Searching over the volume per atom for a target pressure in MgS (CsCl type)

The task is to find the volume per atom at which MgS (CsCl type) has a pressure of −0.1 GPa, allowing a deviation of 0.7 GPa. To do so, we perform calculations with LDA in the unnamed plane-wave code. Only the settings 14.951, 16.158, 16.495 and 17.368 Å³ are available for the calculations.

A first calculation is made at 16.158 Å³. The result is 1.7 GPa. The value so far is too high. We know that a smaller volume means a higher pressure, so the next setting to try is 16.495 Å³. It gives 0.0 GPa. With this result the target is met within the tolerance. In total the search required two runs.